## Tuning the density of Sc3InN4 (R-3m) by pressure

To find the pressure that gives Sc3InN4 (R-3m) a density of 5.50 g/cm³ (within 0.02 g/cm³), we ran a series of PBEsol calculations in VASP. For this question, the choice is limited to 0, 5, 10, 15 and 20 GPa, since those are the only settings at which runs are possible.

Starting at 10 GPa, we obtain 5.75 g/cm³. The current value is too high, and pressure raises the density. This points to 0 GPa as the next setting. The run gives 5.50 g/cm³. This is acceptably close to the target of 5.50 g/cm³, so the search is complete.